We wish to determine the biaxial strain in the (001) plane that brings the volume per atom of Ba2TaFeO6 (P4/mmm) to 13.7 Å³, to within 0.1 Å³. The calculations are made in UPET with PET-OMat-S. In the present case, a calculation can be run at -1.5, 0, +1.5 and +3 % only.

At 0 %, the calculated value is 13.9 Å³.

The value so far is too high. We know that stretching a crystal usually gives it more volume, so the next setting to try is -1.5 %. It gives 13.7 Å³.

This is within the tolerance of the target, so the search ends here after two runs.